Finding a crystal with a given mean nearest-neighbour distance among crystals of space group I4/mmm

Among 10 crystals of space group I4/mmm, we look for one with a mean nearest-neighbour distance of 2.5301 Å, within 0.0300 Å. The mean nearest-neighbour distance is calculated for one candidate at a time with PBEsol in VASP. The mean atomic mass needs no new calculation, since it is known for every candidate. Here it is.

```
candidate   mean atomic mass (u)
KNa2BN2                     20.7
Ag3BrCl2                    79.1
KAgO                        54.3
NiMo2                       83.5
Ti3Ru2                      69.1
HfTi2O6                     41.1
InAg4Sn2Sb                 113.2
Ti2Nb2C3N                   41.4
Ca2ZnAs2                    59.1
TaMo2                      124.3
```

The choice of candidates is guided by what earlier results show for crystals of space group I4/mmm: a higher mean atomic mass usually comes with a larger mean nearest-neighbour distance.

We start with Ag3BrCl2. Its mean nearest-neighbour distance is 2.6971 Å. The result is above the target. Turning to a crystal with a lower mean atomic mass, we pick Ca2ZnAs2 (59.1 u) and get 2.5339 Å. This is close enough to the target of 2.5301 Å, so this crystal is the one the search was looking for, found after two runs.